The question is which share of V replaced by Cr gives V (bcc) a lattice parameter a of 2.981 Å, within a tolerance of 0.006 Å. Each step is a calculation with MACE-MPA-0, carried out in MACE 0.3.16. Because runs can only be performed at 0, 25, 50, 75 and 100 %, the question comes down to choosing among these settings.

At 75 %, the opening run comes out at 2.892 Å. Too low, then. With just one result there is no telling which way to turn, so the search tries 100 % next and obtains 2.865 Å. Going that way made things worse, so the search switches sides and lands at 50 %, with a result of 2.921 Å. The direction was right and the distance too short. Going on to 25 % gives 2.948 Å. That moved in the right direction without quite getting there, and a run further on at 0 % gives 2.979 Å. That is within the tolerance, so the search ends there, after five runs.

Here is the full set of runs, in the order in which they were performed.

\begin{tabular}{lr}
\hline
share replaced (\%) & a (Å) \\
\hline
75 & 2.892 \\
100 & 2.865 \\
50 & 2.921 \\
25 & 2.948 \\
0 & 2.979 \\
\hline
\end{tabular}